Candidates from crystals of two elements for a required maximum zone-centre phonon frequency without LO shift

Which of 12 crystals of two elements has a maximum zone-centre phonon frequency without LO shift of 917 cm⁻¹, within 40 cm⁻¹? The maximum zone-centre phonon frequency without LO shift is calculated with PBE in VASP, one candidate at a time.

Table of mean nearest-neighbour distances for the candidates, taken from earlier calculations:

| candidate | structure | mean nearest-neighbour distance (Å) |
|---|---|---|
| Si9Sn | I-4 | 2.3905 |
| GeC | zinc blende | 1.9941 |
| SiO2 | P4_2/mnm | 1.7752 |
| Si3P4 | P6_3 | 2.2525 |
| CdF2 | P4_2/mnm | 2.2607 |
| SiO2 | P6_422 | 1.6229 |
| NiO | rock salt | 2.1065 |
| SiO2 | P4_32_12 | 1.6249 |
| CaF2 | rutile | 2.2768 |
| AgP2 | P2_1/c | 2.3091 |
| LiBr | NiAs type | 2.7515 |
| ZrS | rock salt | 2.6140 |

Earlier results for crystals of two elements show that those with a larger mean nearest-neighbour distance mostly have a lower maximum zone-centre phonon frequency without LO shift. Used this to choose the next candidate. The first crystal calculated is NiO, giving 206 cm⁻¹. Since the last result is too low, tried SiO2 (P6_422) (a smaller mean nearest-neighbour distance, 1.6229 Å) and got 1163 cm⁻¹. Linear estimate from the last two results: target near a mean nearest-neighbour distance of 1.7472 Å. Closest remaining candidate is SiO2 (P4_2/mnm) (1.7752 Å). Result: 905 cm⁻¹. This crystal meets the target of 917 cm⁻¹. Search ended after three runs.